Using PBEsol in GPAW 26.7.0, we searched for the thickness of a hydrogen-capped film with (010) faces giving an electron affinity of 1.906 eV for Ge2SnC3 (Imm2), to within 0.040 eV. The available runs covered 5, 10, 15 and 20 Å and no other settings.

The search began at 10 Å, with a result of 2.451 eV. The result exceeded the target. To find the direction, a second run followed at 15 Å, which gave 2.742 eV. The direction was wrong, so we turned to 5 Å on the opposite side. This gave 1.928 eV. This met the target of 1.906 eV within the tolerance after three runs in total.